Minimum direct gap of AgAuF4 (I4/mcm) as a function of biaxial strain in the (001) plane

Target: a minimum direct gap of 1.079 eV for AgAuF4 (I4/mcm), within 0.003 eV. Setting: biaxial strain in the (001) plane. Method: r2SCAN in VASP. The available settings are limited to -2, -1, 0, +1 and +2 %.

We start at 0 %, which gives 1.109 eV. The value is too high so far. One run is not enough to tell which direction helps, so we try +2 % next, which gives 1.169 eV.

Using a straight line through the two latest runs, the estimate is about -1.0 %. The nearest setting available is -1 %. Result: 1.086 eV. Right direction, but still short of the target. The next run is further along, at -2 %, and gives 1.069 eV. The target of 1.079 eV lies between what -2 % and -1 % give, and those two are neighbours, so no setting remains to try. Neither result is within tolerance. The best available is -1 % with 1.086 eV, and linear interpolation suggests about -1.4 %.